The question here is the biaxial strain in the (0001) plane at which ZnCdO2 (P3m1) attains a volume per atom of 14.47 Å³, within 0.02 Å³, and it is answered by calculations with PBE in VASP. Runs could be performed at -2.25, -1.5, -0.75 and 0 % and at no other settings.

To begin with, a run at 0 % gives 14.61 Å³.

Here the value was too high, and stretching a crystal usually gives it more volume. The next setting chosen on that basis was −0.75 %, giving 14.48 Å³. Since this is within the tolerance of the target value, the search was complete after two runs.